Target: a formation energy of -0.67 eV/atom, with a tolerance of 0.02 eV/atom, from a pool of 12 crystals that contain molybdenum. We calculate candidates one by one with SevenNet-0 in SevenNet.

For each candidate, the mean nearest-neighbour distance is already known from earlier calculations, as listed here.

\begin{tabular}{lrr}
\hline
candidate & structure & mean nearest-neighbour distance (Å) \\
\hline
W2MoSi6 & C222 & 2.56 \\
MoSiGe & Cmcm & 2.62 \\
Ta2Nb2VMoN6 & P-6 & 2.07 \\
VMoSi4 & C2/m & 2.58 \\
ZrHfW2Mo2 & Imm2 & 2.84 \\
MoP & NiAs type & 2.47 \\
Cr2MoGe6 & C222 & 2.55 \\
ZrTiMoN3 & P3m1 & 2.17 \\
HfNbRu2Mo4 & P4/mmm & 2.75 \\
NbMo3 & P4/mmm & 2.77 \\
VMo3Si4Ge4 & Imm2 & 2.63 \\
CuRh2Mo2 & I4mm & 2.70 \\
\hline
\end{tabular}

In earlier results for crystals that contain molybdenum, the formation energy was mostly higher where the mean nearest-neighbour distance was larger. This tells us which candidate to try next.

We start with HfNbRu2Mo4: -0.13 eV/atom. Since that is too high, we choose MoP, with a smaller mean nearest-neighbour distance of 2.47 Å, and obtain -0.67 eV/atom. So this crystal is the one we were looking for.